## Adjusting biaxial strain in the (0001) plane to bring WMoTeS3 (P3m1) to a target density

Aim of these runs: find the biaxial strain in the (0001) plane at which the density of WMoTeS3 (P3m1) comes to 7.86 g/cm³ within 0.03 g/cm³. Method: LDA, program: Quantum ESPRESSO. I can only run the calculations at -4.5, -3, -1.5 and 0 %.

At -4.5 % the first run gives 8.06 g/cm³.

The last result is too high, and stretching a crystal usually lowers its density. I therefore chose -1.5 % as the next setting. Result: 7.69 g/cm³.

Drawing a straight line through the last two results, I expect the target near -2.9 %. I run the closest setting, -3 %, and get 7.87 g/cm³.

The result matches the target of 7.86 g/cm³ closely enough, so I end the search.